Calculations with PET-MAD-S 1.6 in UPET are used to find the biaxial strain in the (111) plane at which the density of Y2Ti2O7 (Fd-3m) comes to 4.92 g/cm³, within 0.01 g/cm³. The available runs cover -1.6, -0.8, 0, +0.8 and +1.6 % and nothing in between.

The first run, at 0 %, gives 4.97 g/cm³. The value so far is too high. Since stretching a crystal usually lowers its density, the next setting to try is +1.6 %, which gives 4.87 g/cm³.

Drawing a straight line through the last two points puts the target near +0.80 %. The closest setting we can use is +0.8 %, and it yields 4.92 g/cm³. This result falls inside the tolerance, and the search stops here.